Among 11 crystals that contain magnesium, the aim is to find a crystal with a formation energy of −1.3877 eV/atom, within 0.1000 eV/atom. Each candidate is calculated in turn, using PBE in GPAW 26.7.0. The following table gives the mean nearest-neighbour distance of the candidates, taken from calculations made earlier.

```
candidate	structure	mean nearest-neighbour distance (Å)
MgHf2ZnO6	R3	2.04
MgMnF4	Cmmm	2.05
Lu2Mg9Sc	P-3m1	3.21
Mg2GeO4	P-3m1	1.88
Mg6TeS5	P3m1	2.49
Mg4SiSn3P8	P3m1	2.42
MgHg2N2	P-3m1	2.32
Mg2Cd	Cmcm	3.07
MgCdWMoO8	P2	1.89
MgMoPb2O6	Fm-3m	2.13
MgZn3O4	Pm	1.99
```

In earlier results for crystals that contain magnesium, crystals whose mean nearest-neighbour distance is larger mostly have a formation energy that is higher, which serves as a guide for the selection.

Starting the search, MgMnF4 is calculated first and gives −2.8861 eV/atom.

With the last result too low, Mg6TeS5 is chosen next for its larger mean nearest-neighbour distance of 2.49 Å. Its calculation gives −1.3178 eV/atom.

Since the result lies within the tolerance around the target of −1.3877 eV/atom, this crystal is the one sought, and the search is complete.